The target is a mean nearest-neighbour distance of 2.194 Å for LiAgO (half-Heusler), with a tolerance of 0.006 Å. Runs with r2SCAN in VASP are made at different values of the pressure until it is met. No settings other than 0, 5, 10 and 20 GPa can be run.

The initial run is made at 5 GPa and gives 2.274 Å. So far the value is too high. The relevant fact is that pressure usually brings the atoms closer together. Accordingly, 10 GPa is tried next. Its result is 2.242 Å. A linear estimate based on the two most recent runs gives about 17.5 GPa. The nearest setting available is 20 GPa, and the result there is 2.192 Å. This meets the target of 2.194 Å within the tolerance. Three runs were needed in total.